At which strain along [110] under uniaxial stress does the volume per atom of SrSnO3 (I4/mcm) reach 13.12 Å³, within 0.01 Å³? Rigid-ion Morse calculations in LAMMPS 22 Jul 2025 answer this. The answer is limited to the computed settings, which are -3.6, -2.4, -1.2 and 0 %.

Starting at 0 %, the run gives 13.38 Å³. The last result is too high. As stretching a crystal usually gives it more volume, the next candidate is −1.2 %, whose run gives 13.29 Å³. A straight line through the last two runs reaches the target at about −3.5 %. The nearest available setting, −3.6 %, gives 13.12 Å³. The result meets the target of 13.12 Å³ within the tolerance. The search is complete.